### A search of films with (100) faces for a specified ionisation energy

Using HSE06@PBE in GPAW, we compute the ionisation energy of 15 films with (100) faces one by one until a candidate reaches 7.05 eV within 0.20 eV. We relax all crystal structures with PBEsol before these calculations.

Earlier calculations give the following values of band gap for the candidates.

| candidate | crystal structure | film | band gap (eV) |
|---|---|---|---|
| CdHgS2(100) | Pmn2_1 | 6.2 Å | 2.533 |
| ZrSe2(100) | Pca2_1 | 10.0 Å | 1.649 |
| CdSO4(100) | Pmn2_1 | 6.5 Å | 4.866 |
| Mg3ZnSn2O6(100) | – | 13 Å, Sn at the surface | 2.391 |
| ZrHfO4(100) | P2_1 | 10.1 Å | 5.184 |
| GeSnO4(100) | Cmmm | 6.5 Å | 2.690 |
| GaInS2(100) | Pmn2_1 | 9.4 Å | 1.996 |
| Si5S2O8(100) | – | 10 Å, S at the surface | 1.659 |
| CsHF2(100) | I4/mcm | 9.2 Å | 8.340 |
| AlGaInSb3(100) | Imm2 | 11.1 Å | 1.025 |
| AlGaS3(100) | C2/m | 15.1 Å | 1.998 |
| In2O3(100) | Pbcn | 16.0 Å | 2.184 |
| Ga2InAs2P(100) | Imm2 | 4.0 Å | 2.153 |
| InHO2(100) | Pmn2_1 | 6.6 Å | 3.389 |
| InAlN2(100) | Pmn2_1 | 4.9 Å | 1.849 |

The choice follows a trend from earlier results: among films with (100) faces, a larger band gap mostly comes with a higher ionisation energy. The search begins with CdSO4(100), which yields 8.95 eV. The value exceeds the target. We therefore choose GeSnO4(100), whose band gap is smaller at 2.690 eV, and obtain 9.54 eV. Contrary to the rule of thumb, GeSnO4(100) takes the value further from the target. The band gap evidently does not decide the outcome alone, and the search goes on. To bring the value down, we move to ZrSe2(100), which has a smaller band gap (1.649 eV). Its result is 4.41 eV. A linear estimate from the last two results places the target near a band gap of 2.185 eV. The nearest remaining candidate, In2O3(100) with 2.184 eV, yields 6.94 eV. In2O3(100) meets the target with 6.94 eV, after four runs.